# Which of the crystals with the Heusler structure has the wanted elastic constant C44

The task is to find, among 11 crystals with the Heusler structure, a crystal with an elastic constant C44 of 50 GPa, give or take 5 GPa. We compute the candidates one by one with MACE-MPA-0 in MACE.

Earlier calculations give the volume per atom of each candidate. They are listed below.

| candidate | volume per atom (Å³) |
|---|---|
| CrGaCo2 | 11.73 |
| Ni2AuPb | 15.75 |
| TiNbAl2 | 16.94 |
| TiRu2Sn | 15.27 |
| Li2LaGa | 20.28 |
| Mg2CdAu | 19.21 |
| Mg2AuAs | 19.01 |
| CsNa2Sb | 32.98 |
| ZrCdCu2 | 16.58 |
| MnAlFe2 | 11.63 |
| Ca2LiGa | 26.16 |

We use a trend from earlier results for crystals with the Heusler structure: where the volume per atom is larger, the elastic constant C44 is mostly lower. We calculate TiRu2Sn first and get 126 GPa. Above target. Ca2LiGa has a larger volume per atom, 26.16 Å³, and gives 26 GPa. Since the result is too low, the next candidate has a smaller volume per atom: Li2LaGa, at 20.28 Å³, giving 27 GPa. Below target. TiNbAl2 has a smaller volume per atom, 16.94 Å³, and gives 47 GPa. That matches 50 GPa. The search ends after four runs.